Calculations with r2SCAN in VASP are run on one candidate at a time to find which of 13 crystals that contain arsenic has an effective electron mass of 0.300 mₑ, within 0.010 mₑ.

The band gap of each candidate, from earlier calculations, is listed below.

```
candidate     structure  band gap (eV)
AlGa2As3         P6_3mc          1.215
Al2AsP              R3m          1.721
KHf2AsO6           Amm2          3.791
Al2BAsP2          I-4m2          1.013
Al5In3As4P4          P1          1.758
AlGaInAsP2           Cm          1.422
Ga7As5P2            R3m          1.223
Al6SbAs2P3           Pm          0.935
Al3Ga2In2As7      I-4m2          1.236
In7As2P5             C2          0.752
Al2Ga6AsP7         P3m1          1.607
Cs2KAsI6          Fm-3m          2.374
KAs4IO6          P6/mmm          2.970
```

For crystals that contain arsenic, earlier data link a larger band gap to a larger effective electron mass in most cases, and this steers the selection.

1. The search starts with KAs4IO6, which gives 0.377 mₑ.
2. As the value is above the target, Cs2KAsI6 is chosen next for its smaller band gap of 2.374 eV. It yields 0.406 mₑ.
3. Contrary to the rule of thumb, the result for Cs2KAsI6 moves away from the target, so the band gap is only a rough guide. The search continues. As the value is above the target, Al5In3As4P4 is chosen next for its smaller band gap of 1.758 eV. It yields 0.349 mₑ.
4. The straight line through the two latest results meets the target at a band gap near 1.228 eV. The next candidate, Ga7As5P2 (1.223 eV), returns 0.081 mₑ.
5. By a linear estimate, the target corresponds to a band gap of about 1.660 eV. Of the remaining candidates, Al2Ga6AsP7 is closest at 1.607 eV. Its result is 0.299 mₑ.

This crystal is the one sought, and the search ends.